For In2AgAuPd2 (P3m1), the aim was to find the biaxial strain in the (11-20) plane at which the volume per atom came to 17.216 Å³, to within 0.030 Å³. This was done by calculations with PET-OMAD-S, using UPET 0.3.1. Only the settings -0.8, 0, +0.8 and +1.6 % were open to calculation.

The search began at +0.8 %, where the value came out at 17.145 Å³. Because stretching a crystal usually gives it more volume, and the value up to this point was too low, +1.6 % was taken as the next setting. It yielded 17.275 Å³. The results for +0.8 % and +1.6 %, two neighbouring settings, bracketed the target of 17.216 Å³ without either lying within the tolerance, so no setting was found. The closest result, 17.275 Å³, came from +1.6 %. A linear estimate put the crossing at about +1.24 %.